In this exercise we ask at which pressure the lattice parameter a of K2PbClF6 (Fm-3m) reaches 9.2981 Å, within 0.0100 Å. We answer it with PET-OMAD-S calculations in UPET 0.3.1. Keep in mind that results can be obtained for 0, 0.5, 1 and 2 GPa only, so those are the settings we can check.

We start at 2 GPa. The result is 9.1956 Å. The value so far is too low. Since pressure usually shortens the lattice parameters, the next setting should be 0.5 GPa. It gives 9.3711 Å. A straight line through the last two runs reaches the target at about 1.12 GPa. The nearest available setting is 1 GPa, and it gives 9.3030 Å. That is close enough to the target of 9.2981 Å, and we can stop.

To keep track of the steps, the following table gives each run in turn, starting with the first.

| pressure (GPa) | a (Å) |
|---|---|
| 2 | 9.1956 |
| 0.5 | 9.3711 |
| 1 | 9.3030 |